For SiGe (zinc blende) I look for the share of Si replaced by Pb at which the maximum zone-centre vibration frequency comes to 349 cm⁻¹, within 10 cm⁻¹, using PET-OMAD-S calculations in UPET 0.3.1. Keep in mind that the only settings I am able to compute are 0, 25, 50, 75 and 100 %.

The first run, at 0 %, gives 403 cm⁻¹.

My first run used a setting at one end of the range, and the value came out too high. That leaves settings on one side only, so I try 50 % next, which gives 345 cm⁻¹. That is within the tolerance, so I stop here.